**Selecting from crystals of space group I4/mmm that contain gallium on the basis of Fermi velocity**

Among 12 crystals of space group I4/mmm that contain gallium, the aim is to find one with a Fermi velocity of 9.8 ×10⁵ m/s, within 0.3 ×10⁵ m/s, by calculating the Fermi velocity with PBEsol in VASP for one candidate after another.

Earlier calculations provide the volume per atom for every candidate, as collected in the following table.

```
candidate  volume per atom (Å³)
GaHg3                    22.415
Cr2Ga                    12.085
NbGa3                    15.427
TaGa2Ni                  14.378
TiGa3                    15.205
ZrGa3                    16.715
V2Ga                     13.469
Mn3Ga                    11.950
NaGa2                    19.517
GaAu2                    16.636
MnGaNi2                  11.608
Ga3W                     14.920
```

Earlier results for crystals of space group I4/mmm that contain gallium show that those with a larger volume per atom mostly have a higher Fermi velocity, which guides the choice among these candidates.

For Cr2Ga, the first candidate, the result is 2.7 ×10⁵ m/s.

Next, because the value is too low, comes NaGa2, whose volume per atom of 19.517 Å³ is larger. Its result is 9.7 ×10⁵ m/s.

Since this is within the tolerance of the target value, this crystal is the one that was looked for, found after two runs.